Among 8 films that contain magnesium, I looked for one with a work function of 3.71 eV, give or take 0.04 eV. Each candidate was calculated separately with PBEsol in the unnamed code.

These are the mean nearest-neighbour distance values from earlier calculations, one per candidate:

```
candidate	crystal structure	film	mean nearest-neighbour distance (Å)
Mg3Au2B10(10-11)	–	11 Å, Au at the surface	1.92
MgTi(110)	CsCl type	11.8 Å	2.84
BaMgZnGe2(100)	–	9 Å, Zn at the surface	2.76
Li4MgHg2Ge(11-20)	R3m	9.1 Å	2.70
Mg2Si(311)	antifluorite	22.9 Å	2.66
MgAl3In2(010)	–	7 Å, In at the surface	2.84
Mg3Zn2O5(100)	C2/m	8.6 Å	1.98
Mg4NiO5(100)	C2/m	4.3 Å	1.91
```

The earlier results for films that contain magnesium point to a trend: a larger mean nearest-neighbour distance mostly goes along with a smaller work function. That's what guides the choice here.

BaMgZnGe2(100) comes first, at 3.47 eV. That's too low, so next is a crystal with a smaller mean nearest-neighbour distance: Mg2Si(311), at 2.66 Å. It gives 3.72 eV. This one meets the target of 3.71 eV, so the search ends here after two runs.